Calculations with G0W0@PBE, run in VASP 6.6.1, are used to find the pressure that brings the band gap of SrF2 (fluorite) to 10.86 eV, allowing 0.03 eV either way. The structures used here come from an earlier relaxation with PBEsol, a different method from the one used for the values. Any answer has to come from a short list, since runs are available at 0, 3, 6 and 12 GPa and nowhere in between.

The opening run is made at 3 GPa and returns 10.41 eV.

So far the value is too low, and with a single run there is no telling which direction helps. At 6 GPa, the second run gives 10.58 eV.

If the last two results are joined by a straight line, the target lies at about 10.9 GPa. The nearest setting available, 12 GPa, gives 10.86 eV.

This falls within the tolerance of the target, and the search ends after three runs.